### Finding the biaxial strain in the (001) plane that gives Ga2SbP (P-4m2) a chosen volume per atom

For Ga2SbP (P-4m2), the volume per atom is to reach 25.21 Å³, within 0.04 Å³. The biaxial strain in the (001) plane needed for this is found with PBE+D3(BJ) calculations in GPAW. Runs are available only at 0, +1, +2 and +3 %.

A first run is made at 0 %. The result is 24.47 Å³. So far the value is too low. It is known that stretching a crystal usually gives it more volume. The search therefore moves to +2 %, which gives 24.98 Å³. A linear estimate from the last two runs puts the target near +2.9 %. The closest available setting is +3 %, which gives 25.22 Å³. This result, 25.22 Å³ at +3 %, meets the target of 25.21 Å³. The search needed three runs.